# Searching crystals that contain indium for a wanted minimum optical phonon frequency

To find which of 11 crystals that contain indium has a minimum optical phonon frequency of 101 cm⁻¹ within 1 cm⁻¹, we run PET-OMat-S+D3(BJ) calculations in UPET, one candidate at a time. The table below summarizes what earlier calculations give for the bulk modulus of each candidate.

```json
[
  {"candidate": "Sc5InN6 (P4/mmm)", "bulk modulus (GPa)": 197},
  {"candidate": "Al2Ga2InSb5 (R3m)", "bulk modulus (GPa)": 50},
  {"candidate": "AlGa4In2P7 (Imm2)", "bulk modulus (GPa)": 77},
  {"candidate": "ScInSe3 (P3m1)", "bulk modulus (GPa)": 37},
  {"candidate": "In6Te3Se2S (Cm)", "bulk modulus (GPa)": 26},
  {"candidate": "In4SbP3 (P-43m)", "bulk modulus (GPa)": 56},
  {"candidate": "In8Te2Se3S3 (P3m1)", "bulk modulus (GPa)": 29},
  {"candidate": "Ga2In4As3P3 (Cm)", "bulk modulus (GPa)": 62},
  {"candidate": "GaIn2Se3 (C2/m)", "bulk modulus (GPa)": 26},
  {"candidate": "GaIn3Se4 (Cm)", "bulk modulus (GPa)": 28},
  {"candidate": "GaInS2 (P3m1)", "bulk modulus (GPa)": 33}
]
```

Looking at earlier results for crystals that contain indium, a higher bulk modulus usually comes with a higher minimum optical phonon frequency. The search makes use of this.

Starting with In6Te3Se2S, the calculation gives 29 cm⁻¹.

That is too low, so we turn to a crystal with a higher bulk modulus: Sc5InN6, whose bulk modulus is 197 GPa. It gives 102 cm⁻¹.

So this crystal is the one sought, found in two runs.